The question is this. At what share of Zn replaced by Cd does the formation energy of Zn5Te2Se2S (Cm) reach -0.596 eV/atom, within 0.003 eV/atom? We answer it with PET-OMat-S calculations in UPET 0.3.1. Calculations can be run at 0, 20, 60, 80 and 100 %, and at no other setting.

A first calculation at 0 % gives -0.612 eV/atom. The first setting was the outermost one available. Its value was too low. So the remaining choices all lie on one side. We try 60 % next and obtain -0.562 eV/atom. A linear estimate from the last two points puts the target near 19 %. We run at 20 %, the closest setting on offer, and get -0.596 eV/atom. This meets the target of -0.596 eV/atom. We stop here.

The table below lists every run described above, in the order in which they were made.

<table>
<tr><th>share replaced (%)</th><th>formation energy (eV/atom)</th></tr>
<tr><td>0</td><td>-0.612</td></tr>
<tr><td>60</td><td>-0.562</td></tr>
<tr><td>20</td><td>-0.596</td></tr>
</table>